A target mean nearest-neighbour distance of 2.81 Å, with a tolerance of 0.04 Å, is set for LiH (rock salt). The required share of H replaced by I is located by calculations with LDA in Quantum ESPRESSO. Runs are possible only at the following settings: 0, 25, 50, 75 and 100 %.

The first run, at 100 %, gives 2.90 Å.

The first run was made at one end of the available settings, and its value was too high. Only settings on one side remain, so 75 % was run next. It gave 2.81 Å.

The tolerance is met, and the search is concluded after two runs.